Out of 11 crystals that contain silicon, I want one whose minimum direct gap comes to 7.5 eV within 0.2 eV. The calculations use PBE0@PBE in GPAW, and I do them for one candidate at a time. Before these calculations, all structures had been relaxed with PBEsol. I start from the mean atomic mass, which is available for all candidates:

```
candidate   structure  mean atomic mass (u)
HfSiGeN4           Cm                 47.89
ZnSiAs2         I-42d                 60.83
Si2GeSn3N8         Pm                 42.64
ZrSiO4       I4_1/amd                 30.55
Si3SnO8          Immm                 27.58
HfSiO4         P2_1/c                 45.10
Si2SnCO8         P3m1                 26.24
SiGe3O8          Immm                 31.16
Si2GeC3         I-4m2                 27.47
Si3GeO8            C2                 23.74
MgSiS3            R-3                 29.71
```

Earlier results for crystals that contain silicon show that those with a higher mean atomic mass mostly have a smaller minimum direct gap. This relation guides the choice among the candidates.

1. For MgSiS3, the first candidate, I get 3.5 eV.
2. Below the target, so next comes Si3GeO8, whose mean atomic mass is lower at 23.74 u. It gives 7.5 eV.

This is the crystal I was looking for, so the search ends here.